### Finding a given density among crystals of two elements

The target is a density of 3.899 g/cm³, within 0.300 g/cm³. The candidates are 11 crystals of two elements. They are calculated one after the other with LDA in VASP.

The mean atomic mass is known for every candidate. It is given below:

| candidate | structure | mean atomic mass (u) |
|---|---|---|
| LiCd3 | Fm-3m | 86 |
| FeSi2 | P4/mmm | 37 |
| LiF | P4/mmm | 13 |
| TaBi | rock salt | 195 |
| CO2 | rutile | 15 |
| Sr2Pt | antifluorite | 123 |
| IrP | zinc blende | 112 |
| ZrAs5 | F-43m | 78 |
| LuY | P4/mmm | 132 |
| LaMg | CsCl type | 82 |
| Zr3Cu | Cu3Au type | 84 |

Earlier results for crystals of two elements show that a higher mean atomic mass mostly goes with a higher density. This guides the choice among these candidates.

For the first candidate, LiF, the density is 1.860 g/cm³.

Too low. Next comes FeSi2, whose mean atomic mass is higher at 37 u. Its result is 5.180 g/cm³.

By a linear estimate, the target corresponds to a mean atomic mass of about 28 u. Among those left, CO2 (15 u) is closest. The calculation gives 2.073 g/cm³.

The range from 15 u to 37 u is where the wanted mean atomic mass should lie. That range follows from the results so far and the rule that guided the search. It contains no untried candidate. The closest result was 5.180 g/cm³, for FeSi2. The search ends here without a match.